The task is to find the strain along [11-20] under uniaxial stress that brings the volume per atom of CoNiCu (P3m1) to 11.221 Å³ within 0.006 Å³. To this end, calculations were performed with EAM in LAMMPS. The available settings are limited to -2.4, -1.6, -0.8 and 0 %, and calculations at intermediate values are not possible.

The initial run was made at 0 % and produced 11.261 Å³.
Because stretching a crystal usually gives it more volume, a value that is too high indicates which side of the range to pursue. The run at −1.6 % was chosen on that basis and yields 11.188 Å³.
On a straight-line estimate through the last two results, the target lies at about −0.88 %. The next run was therefore made at −0.8 %, the nearest possible setting, and gave 11.224 Å³.
The search is therefore complete, having required three runs in total.